**Which strain along the line at right angles to a shortest lattice vector under uniaxial stress gives ScSb3Te4Se2 (single layer) the wanted band gap**

At which strain along the line at right angles to a shortest lattice vector under uniaxial stress does the band gap of ScSb3Te4Se2 (single layer) reach 1.19 eV, within 0.01 eV? We answer this with HSE06 calculations in VASP. The crystal structures had been relaxed with PBE before these calculations. Calculations can be done at 0, +1.2, +2.4 and +4.8 % only, which sets the resolution of the answer.

We start at 0 % and obtain 1.24 eV. Run one was made at the edge of the available settings. Its value was too high, which leaves settings on one side only. Setting +1.2 % comes next and gives 1.22 eV.

The straight line through the last two results meets the target at roughly +3.0 %. Running at the nearest setting, +2.4 %, gives 1.19 eV. That meets the target of 1.19 eV within the tolerance. The search ends after three runs.